Search over strain along [100] under uniaxial stress for MgAg2GeSe4 (I-4). Goal: volume per atom = 24.705 Å³ within 0.004 Å³. Runs: LDA, CP2K 2026.2. Runs are available only at -0.8, 0, +0.8 and +1.6 %.

The first calculation, at 0 %, gives 24.653 Å³. +0.8 % was chosen next because stretching a crystal usually gives it more volume and the value so far is too low. It gives 24.685 Å³. Estimate by straight line: +1.30 %. Next run at +1.6 %: 24.707 Å³. The result is close enough to 24.705 Å³. Search ends.

All runs described above, in the order they were made:

| strain (%) | volume per atom (Å³) |
|---|---|
| 0 | 24.653 |
| 0.8 | 24.685 |
| 1.6 | 24.707 |